The question in this section is which of 10 crystals of space group R3m has a maximum zone-centre phonon frequency without LO shift of 278.9 cm⁻¹, to within 5.0 cm⁻¹. The maximum zone-centre phonon frequency without LO shift was calculated one candidate at a time with PBE in VASP. For each of the candidates, the volume per atom is known from previous calculations. These values are given below.

```json
[
  {"candidate": "Zn2TeSe", "volume per atom (Å³)": 26.54},
  {"candidate": "BaCO3", "volume per atom (Å³)": 15.87},
  {"candidate": "Cu3TeS3Cl", "volume per atom (Å³)": 20.63},
  {"candidate": "Y4CdAs4S", "volume per atom (Å³)": 32.57},
  {"candidate": "NaAuBrCl", "volume per atom (Å³)": 30.44},
  {"candidate": "Zn3Cd2SeS4", "volume per atom (Å³)": 23.17},
  {"candidate": "Al2In3SbAs4", "volume per atom (Å³)": 28.37},
  {"candidate": "In2SbP", "volume per atom (Å³)": 31.31},
  {"candidate": "MgZnSe2", "volume per atom (Å³)": 25.24},
  {"candidate": "Mg2AsCl", "volume per atom (Å³)": 27.37}
]
```

Earlier results for crystals of space group R3m show that those with a larger volume per atom mostly have a lower maximum zone-centre phonon frequency without LO shift, and this was used to guide the choice of candidates. For the first candidate, Zn3Cd2SeS4, the maximum zone-centre phonon frequency without LO shift is 318.1 cm⁻¹. As this is too high, a crystal with a larger volume per atom was needed, and MgZnSe2, at 25.24 Å³, gives 282.1 cm⁻¹. This is close enough to 278.9 cm⁻¹ to meet the tolerance, so this crystal is the one that was wanted.